For SnS2 (CdI2 type), we look for the biaxial strain in the (10-10) plane that gives a strain normal to the plane of -0.64 % within 0.07 %. The strain normal to the plane is calculated with rVV10, using the unnamed code. For this question, the set of allowed settings is fixed: -1.6, -0.8, +0.8 and +1.6 %.

We start at -0.8 %. The result is 0.35 %. The next run uses +1.6 % and gives -0.66 %. This choice follows from two facts: the value so far is too high, and a crystal that is stretched in a plane usually gets thinner across it. This result is within the tolerance, and the search ends after two runs.